# Search over biaxial strain in the (100) plane for the target mean nearest-neighbour distance of Ga3InAs4 (Cm)

For Ga3InAs4 (Cm), the biaxial strain in the (100) plane is varied until the mean nearest-neighbour distance equals 2.500 Å within 0.001 Å. Each run is a PBE+D3(BJ) calculation in SIESTA. Only the settings -0.8, 0, +0.8 and +1.6 % can be run.

The first run, at −0.8 %, gives 2.488 Å.

The current value is too low. Since stretching a crystal usually moves its atoms apart, the next run uses 0 %. It gives 2.500 Å. This satisfies the tolerance, so no further runs are needed. Total: two runs.